### Search over thickness of a film with (001) faces for a specified density of states near the Fermi level of Al2Ni (Immm)

At what thickness of a film with (001) faces does Al2Ni (Immm) have a density of states near the Fermi level of 0.513 states/eV per atom, within 0.010 states/eV per atom? This is determined by calculation, using r2SCAN in VASP 6.6.1. Before these calculations, all structures had been relaxed using PBE. For this study, calculations are possible at 4, 8, 12 and 16 Å and at no other setting.

The first run, at 4 Å, gives 0.709 states/eV per atom. Because the first setting was at the edge of the range and its value was too high, the remaining settings all lie in one direction. 12 Å follows and returns 0.479 states/eV per atom. With the target bracketed by 4 Å and 12 Å, the next run was made at 8 Å: 0.515 states/eV per atom. The value falls within tolerance, which concludes the search after three runs.

The runs described above are listed below in the order in which they were carried out.

```
thickness (Å),DOS within 0.2 eV of the Fermi level (states/eV per atom)
4,0.709
12,0.479
8,0.515
```